Finding the pressure that gives CaO (rock salt) the elastic constant C11 we want

I searched for the pressure at which the elastic constant C11 of CaO (rock salt) is 341.20 GPa, give or take 8.00 GPa, using PBEsol in Quantum ESPRESSO. Only 0, 4, 8, 12 and 16 GPa are available as settings for these runs.

The run at 0 GPa came first, with 228.86 GPa. After the first result came back too low at an end of the range, the search could only go one way. 8 GPa was next in line and returned 306.13 GPa.

From a linear estimate through the last two runs, the target should be at about 11.6 GPa. At 12 GPa, the nearest available setting, the result was 343.76 GPa. This lands close enough to the target of 341.20 GPa, and the search ended after three runs.